Among 15 crystals of space group P3m1, the one with a mean nearest-neighbour distance of 2.183 Å, within 0.040 Å, was sought. The mean nearest-neighbour distance was calculated for one candidate at a time at the MACE-MPA-0 level with MACE.

The candidates are listed below together with their known mean atomic mass.

| candidate | mean atomic mass (u) |
|---|---|
| Cu2PtRh | 106.3 |
| MgSnPbSe3 | 97.9 |
| MgGeBiN | 80.0 |
| InB2As2P | 52.9 |
| Zn3SiS | 51.3 |
| Sn3TeSeS | 99.1 |
| ZnCoO2 | 39.1 |
| HfSnPbC | 129.1 |
| ScBiO3 | 60.4 |
| AlCoAg2 | 75.4 |
| LaBiS3 | 88.8 |
| Co3Ru2W | 93.8 |
| CoRuMo2 | 88.0 |
| Al2Ga3InN6 | 38.5 |
| Ta2Ru2CN3 | 77.3 |

The choice of the next candidate was based on earlier results for crystals of space group P3m1, according to which a higher mean atomic mass is mostly accompanied by a larger mean nearest-neighbour distance. Initially, CoRuMo2 was calculated, and its mean nearest-neighbour distance was found to be 2.607 Å. The value being above the target, the next candidate was InB2As2P, which has a lower mean atomic mass (52.9 u). It gave 2.109 Å. Fitting a straight line to the last two results pointed to a mean atomic mass of about 58.1 u. Next was ScBiO3, with 60.4 u, the nearest available. Result: 2.213 Å. This crystal matches the target of 2.183 Å within the tolerance and was accordingly taken as the result of the search.